# How to screen crystals of space group R3m that contain nitrogen for a target density

Using MACE-MPA-0 in MACE 0.3.16, we will calculate the density of 9 crystals of space group R3m that contain nitrogen one by one until we find one at 4.787 g/cm³, allowing a deviation of 0.300 g/cm³. To guide the choice, the table below gives the known mean atomic mass for every candidate.

| candidate | mean atomic mass (u) |
|---|---|
| ScGa2InN4 | 44.41 |
| NbWCN | 75.69 |
| TaWCN | 97.70 |
| B4Sb2PN | 41.47 |
| Ga4As3N | 64.71 |
| B4Sb2AsN | 46.96 |
| Al3In2As3N2 | 56.34 |
| Li2Cd2PN | 47.28 |
| VWCN | 65.20 |

Here a trend helps: among crystals of space group R3m that contain nitrogen, a higher mean atomic mass mostly goes with a higher density, according to earlier results. This guides which candidate to try next.

The first candidate is TaWCN, and its density comes out as 15.205 g/cm³. Because the result is too high, we choose Li2Cd2PN, whose mean atomic mass of 47.28 u is lower. Its result is 4.897 g/cm³. This is the crystal we were looking for, so the search is finished.